Matching a set maximum gap near the Fermi level among phosphorus-doped crystals that contain germanium

The question is which of 10 phosphorus-doped crystals that contain germanium reaches a maximum gap near the Fermi level of 0.596 eV, within 0.030 eV. Candidates are calculated one after another using PBE in VASP. Earlier calculations give the change in volume per atom of every candidate:

| candidate | crystal structure | defect | change in volume (%) |
|---|---|---|---|
| Si7Ge | R3m | P-doped, cell of 32 atoms | -0.740 |
| SiGeO4 | C2 | P-doped, cell of 36 atoms | 2.319 |
| Si5GeC6 | P3m1 | P-doped, cell of 48 atoms | 2.472 |
| MgGe2O5 | Pc | P-doped, cell of 32 atoms | 1.692 |
| Ti2Pt2SiGe | P-4m2 | P-doped, cell of 24 atoms | -0.677 |
| GeC | zinc blende | P-doped, cell of 32 atoms | 3.550 |
| Si5Ge | Imm2 | P-doped, cell of 30 atoms | -0.741 |
| Si3Ge | P3m1 | P-doped, cell of 36 atoms | -0.415 |
| Mg2GeO4 | P-3m1 | P-doped, cell of 28 atoms | 5.758 |
| GeSnTeS | R3m | P-doped, cell of 28 atoms | -2.657 |

Earlier results for phosphorus-doped crystals that contain germanium show that those with a larger change in volume per atom mostly have a larger maximum gap near the Fermi level. This guides the choice.

Starting with P-doped GeC: 1.048 eV.

Since the value is too high, P-doped MgGe2O5 is tried next for its smaller change in volume per atom of 1.692 %. It gives 0.584 eV.

Close enough to 0.596 eV, so this crystal is the one looked for.